**A search for a wanted mean nearest-neighbour distance among crystals that contain boron**

The question is which of 15 crystals that contain boron has a mean nearest-neighbour distance of 1.727 Å, within 0.020 Å. The mean nearest-neighbour distance is calculated for one candidate at a time, with PET-MAD-S 1.6 in UPET.

Before the search, the mean atomic mass is known for all candidates. Here are the values.

```
candidate     structure  mean atomic mass (u)
Ga2B3P2N3            Cm                  27.6
GaBP2            Pmc2_1                  35.6
Ga2BAs3            P3m1                  62.5
B4SbAs3              Cm                  48.7
Y3ScIn4B4N12       P3m1                  40.9
NbZn2BAs4           I-4                  66.8
In4B3P7             R3m                  50.6
W2Mo2BP            P2_1                 100.2
NaBH4              Cmcm                   6.3
Sc2InB2N5          Immm                  29.6
Al2B2SbN3          Amm2                  29.9
TiWBC               R3m                  63.6
B5SbAsP3            R3m                  34.4
NiB                Cmcm                  34.8
AlB3Sb2N2            Cm                  41.4
```

For crystals that contain boron, earlier results link mean atomic mass and mean nearest-neighbour distance. When the mean atomic mass is higher, the mean nearest-neighbour distance is mostly larger as well. This guides the search.

First, W2Mo2BP is calculated. Its mean nearest-neighbour distance is 2.259 Å.

The value is too high. We therefore choose a crystal with a lower mean atomic mass. That crystal is In4B3P7, with 50.6 u. It gives 2.201 Å.

This is above the target. A lower mean atomic mass should help. NaBH4 has a mean atomic mass of 6.3 u, and its result is 1.395 Å.

A straight line through the last two results puts the target at a mean atomic mass of about 24.5 u. Among the remaining candidates, Ga2B3P2N3 comes nearest, at 27.6 u. It gives 1.722 Å.

The result lies within the tolerance. So this is the crystal sought.